For SiGe4Sn3 (P-43m), the volume per atom depends on the biaxial strain in the (001) plane. This search finds the biaxial strain in the (001) plane that gives a volume per atom of 26.82 Å³, within 0.02 Å³. The calculations are done with GFN1-xTB in tblite 0.8.0. Only the settings -0.8, 0, +0.8 and +1.6 % are available for runs.

A first calculation is made at +1.6 %. It returns 26.99 Å³. The value so far is too high. Since stretching a crystal usually gives it more volume, the next setting is taken from the side this points to. That setting is 0 %. It gives 26.67 Å³. Fitting a straight line to the last two runs gives an estimate of +0.75 %. The run is made at +0.8 %, the nearest available setting. The result is 26.83 Å³. This value lies within the tolerance. The search is complete after three runs.